This search covers 15 crystals that contain carbon. The goal is a minimum direct gap of 6.2 eV within 0.2 eV, and candidates are calculated one after another using PBE in ABINIT.

The mean nearest-neighbour distances of the candidates, known from earlier calculations, are as follows:

```
candidate          mean nearest-neighbour distance (Å)
ScZnInC2 (P-4m2)                                 2.273
CO2 (P3_121)                                     1.401
Mg2C2S3O3 (C2)                                   1.556
Al4C3 (R-3m)                                     1.976
HfC (zinc blende)                                2.184
Si3Ge2C5 (P3m1)                                  1.919
TiC (zinc blende)                                2.048
CO2 (P3_221)                                     1.401
Si3SnC4 (P-43m)                                  1.951
SiC (R3m)                                        1.893
SiCO4 (P2_1)                                     1.420
BaCSNCl (P2_1/m)                                 2.011
Mg2Te3C2O3 (C2)                                  1.690
MgCO3 (R-3c)                                     1.460
Si3C5 (P-43m)                                    1.745
```

In earlier results for crystals that contain carbon, candidates with a larger mean nearest-neighbour distance mostly showed a smaller minimum direct gap. That trend guides the selection here.

The calculation for Mg2Te3C2O3, our first candidate, returns 1.2 eV. Too low. We move to a crystal with a smaller mean nearest-neighbour distance, namely CO2 (P3_121) (1.401 Å), which gives 6.3 eV. That meets the requirement, and this crystal is the one the search was after. The search took two runs.